With TPSS in VASP, the volume per atom of 8 crystals of three elements is calculated in turn to find one within 0.5 Å³ of 19.8 Å³.

For all candidates the mean atomic mass is known beforehand:

```
candidate	structure	mean atomic mass (u)
Ti3MoSi4	Pmmm	43.99
Hf2CN4	P-3m1	60.72
InSnTe2	P4/mmm	122.18
Mg2AsBr	P-6m2	50.86
Hf2TeN2	P-3m1	102.52
Al3NiPt	P3m1	66.94
NbCrSi	P-62m	57.66
TiAl2W	Pmmm	71.42
```

In earlier results for crystals of three elements, mean atomic mass and volume per atom mostly rise together, a higher mean atomic mass coming with a larger volume per atom. The next candidate is chosen accordingly.

The search starts with Ti3MoSi4: 14.2 Å³.

That is too low, so a crystal with a higher mean atomic mass comes next: Al3NiPt, with 66.94 u. It gives 14.9 Å³.

Too low. Moving to a higher mean atomic mass, the next candidate is Hf2TeN2 (102.52 u), which yields 16.4 Å³.

The value is too low, so InSnTe2 is tried next for its higher mean atomic mass of 122.18 u. It gives 31.5 Å³.

The results so far and the rule that guided the search place the wanted mean atomic mass between 102.52 u and 122.18 u, but no untried candidate falls in that range. The closest result, after four runs, was that of Hf2TeN2, at 16.4 Å³.